At what thickness of a film with (100) faces does SiO2 (rutile) reach a band gap of 8.105 eV, within 0.006 eV? I addressed this with a series of GLLB-SC calculations in GPAW 26.7.0. The crystal structures were relaxed beforehand with PBE. Calculations can be carried out only at the following settings: 4.2, 8.5, 12.7 and 16.9 Å.

My first run used 8.5 Å and gave a value of 8.172 eV. With the result above the target and no direction yet known, I tried 12.7 Å next, which gave 8.123 eV. I continued in the same direction to 16.9 Å, as the last step had not gone far enough. This yielded 8.108 eV. The result agrees with the target within the tolerance, and the search was complete after three runs.

All runs described above are collected below in the order in which they were made.

\begin{tabular}{lr}
\hline
thickness (Å) & band gap (eV) \\
\hline
8.5 & 8.172 \\
12.7 & 8.123 \\
16.9 & 8.108 \\
\hline
\end{tabular}